We next determine the strain along [100] under uniaxial stress that gives Al2Ga2BiAs3 (Pm) a mean nearest-neighbour distance of 2.554 Å, within 0.001 Å, through a series of RPBE calculations in SIESTA 5.4.2. Runs are available at -1, -0.5, 0, +0.5 and +1 % and at no other settings.

The first run, at −0.5 %, gives 2.548 Å. The value so far is too low. Since stretching a crystal usually moves its atoms apart, the next run moved to 0 %, which gave 2.551 Å.

The linear estimate based on the last two runs is about +0.50 %. Running at +0.5 %, the nearest setting on offer, gives 2.554 Å. This meets the target of 2.554 Å within the tolerance, which concludes the search.

The table below lists all of the runs described above, in the order in which they were carried out.

```
strain (%)  mean nearest-neighbour distance (Å)
−0.5                                      2.548
0                                         2.551
0.5                                       2.554
```